**Tuning the lattice parameter b of TaNbO5 (Immm) by pressure**

To find the pressure that brings the lattice parameter b of TaNbO5 (Immm) to 7.669 Å (within 0.002 Å), a series of AM05 calculations was run in SIESTA. Only the following settings can be checked: 0, 1.5, 3 and 4.5 GPa.

A first calculation at 0 GPa returns 7.712 Å. Current result: too high. It is known that pressure usually shortens the lattice parameters. That points to 3 GPa, which gives 7.683 Å. Drawing a straight line through the last two results puts the target near 4.4 GPa. At 4.5 GPa, the nearest setting available, the result is 7.669 Å. The result meets the target (7.669 Å) within tolerance. Search complete.